The question is which of 13 films with (11-20) faces has an ionisation energy of 5.13 eV, within 0.10 eV. The ionisation energy is calculated with optB88-vdW in CP2K, one candidate at a time. Geometries were taken from an r2SCAN relaxation done beforehand.

Earlier calculations give the band gap for every candidate. They are listed here.

| candidate | crystal structure | film | band gap (eV) |
|---|---|---|---|
| ZnHgSeS(11-20) | P3m1 | 8.1 Å | 1.4 |
| Cs2O(11-20) | R-3m | 10.3 Å | 0.7 |
| Pb2TeS(11-20) | R-3m | 4.4 Å | 1.5 |
| GaCuO2(11-20) | R-3m | 8.9 Å | 0.6 |
| Al2GaAsP2(11-20) | P3m1 | 7.8 Å | 1.4 |
| Al3In2P5(11-20) | R3m | 8.0 Å | 1.5 |
| TaSiC2(11-20) | R3m | 6.4 Å | 0.2 |
| Al4PN3(11-20) | P3m1 | 6.5 Å | 1.6 |
| SrBi2O6(11-20) | P-31m | 11.2 Å | 0.8 |
| GaInAs2(11-20) | R3m | 6.2 Å | 0.4 |
| ZnCd4Te5(11-20) | R3m | 9.1 Å | 1.5 |
| BaAgAs(11-20) | P6_3/mmc | 4.5 Å | 0.7 |
| NaSbO3(11-20) | R-3 | 10.7 Å | 2.1 |

The choice of candidate relies on earlier results for films with (11-20) faces. In those results, the ionisation energy is mostly higher where the band gap is larger.

First, Pb2TeS(11-20) is calculated. It gives 4.84 eV.

The last result is too low. A larger band gap should help, so Al4PN3(11-20) (1.6 eV) is calculated. It gives 5.14 eV.

This matches the target of 5.13 eV within the tolerance. The search ends with this crystal.